For Zr2Sn3Se10 (C2/m), the strain along [010] under uniaxial stress giving a transverse strain of 0.243 % within 0.050 % is searched for, using rev-vdW-DF2 as implemented in VASP 6.6.1. The settings considered here are restricted to -1.6, -0.8, +0.8 and +1.6 %.

An initial run is made at +0.8 % and results in −0.230 %.

It is known that a crystal that is stretched in one direction usually shrinks across it. With the current value too low, the calculation was therefore repeated at −0.8 %, which yielded 0.235 %.

The target is thus reached within the tolerance, and the search was completed after two runs.